The task is to determine the pressure that brings the volume per atom of HfRh3 (Cu3Au type) to 13.97 Å³ ± 0.04 Å³, by calculations with PBEsol in GPAW. Runs can be performed at 0, 5, 10, 15 and 20 GPa and at no other settings.

Run one is made at 5 GPa and gives 14.58 Å³. The current result is too high, and pressure lowers the volume per atom. This points to 10 GPa as the next setting. The run there gives 14.32 Å³.

A straight line through the last two runs reaches the target at about 16.7 GPa. The nearest available setting is 15 GPa, which gives 14.09 Å³. The target has not yet been reached in this direction, so 20 GPa, further along, is tried next and gives 13.87 Å³. The target of 13.97 Å³ falls between the results of the neighbouring settings 15 GPa and 20 GPa. Both results lie outside the tolerance, so no setting is found. Of the two, 20 GPa comes closest, with 13.87 Å³. Interpolating linearly gives about 17.7 GPa.